We determine the pressure at which CsLuTi2O6 (Amm2) has a change in volume per atom of -6.891 %. The tolerance is 0.200 %. Calculations use SevenNet-l3i5 as implemented in SevenNet 0.13.0. Calculations are available only at 1.5, 3, 4.5 and 6 GPa.

We start at 3 GPa. This gives -5.431 %. The result lies above the target. A second run at 4.5 GPa is needed to find the direction. It yields -6.963 %.

The target, -6.891 %, is thus met within the tolerance. In total the search took two runs. Between the runs, interpolation gives about 4.43 GPa for exactly -6.891 %.